To find an ionisation energy of 7.93 eV, within 0.10 eV, among 15 films that contain germanium, we evaluate the candidates one at a time with PBE+D3(BJ) in GPAW. All calculations start from structures that PBEsol had already relaxed.

The table below collects the band gap of every candidate, taken from earlier calculations.

| candidate | crystal structure | film | band gap (eV) |
|---|---|---|---|
| GeSnO4(100) | P-42_1m | 4.6 Å | 2.497 |
| Cu2GeSe3(100) | Imm2 | 4.0 Å | 0.538 |
| Zn2GeO4(110) | I-42d | 12.6 Å | 2.061 |
| MgGeAs2(010) | Pna2_1 | 4.2 Å | 1.318 |
| SiGe2Sn(11-20) | R3m | 8.2 Å, H-capped | 1.122 |
| Ge3Sn(11-20) | R3m | 4.2 Å, H-capped | 1.751 |
| Si2GeN4(010) | P2_1/m | 4.4 Å | 0.727 |
| GeO2(0001) | P3_121 | 5.7 Å | 2.206 |
| SiGe2Pb(11-20) | R3m | 4.2 Å | 0.363 |
| Si2Ge3C(11-20) | P3m1 | 3.7 Å | 0.453 |
| SnGeSiC(11-20) | P3m1 | 7.4 Å | 0.308 |
| InAgGe2O6(11-20) | R-3 | 10.4 Å | 1.260 |
| SiGeO4(001) | P2_1/c | 4.7 Å | 4.344 |
| GeSn(11-20) | wurtzite | 6.5 Å, H-capped | 1.747 |
| Ge2N2O(010) | Cmc2_1 | 11.6 Å | 1.937 |

Earlier results indicate that, within films that contain germanium, the ionisation energy is mostly higher where the band gap is larger. This trend guides the selection. For the first candidate, Ge3Sn(11-20), the calculation gives 4.80 eV. The result falls short of the target. We turn to a crystal with a larger band gap, GeSnO4(100) with 2.497 eV, and obtain 8.21 eV. A linear estimate calls for a band gap of about 2.436 eV. The nearest candidate still untried is GeO2(0001), at 2.206 eV, and its result is 7.87 eV. This matches the target of 7.93 eV, and the search stops after three runs.